Share of Ni replaced by Cu required for a target lattice parameter a in NiSi (P2_13)

This search determines the share of Ni replaced by Cu that gives NiSi (P2_13) a lattice parameter a of 4.4636 Å within 0.0030 Å. Each run is an r2SCAN calculation in VASP 6.6.1. The available settings are limited to 0, 6.25, 12.5 and 25 %.

Starting at 12.5 %, the result is 4.4947 Å. Too high so far. To find out which way to go, a second run is made at 6.25 %, with the result 4.4796 Å. Continuing in the same direction, the next run is at 0 % and yields 4.4657 Å. This meets the target within the tolerance. The search ends after three runs.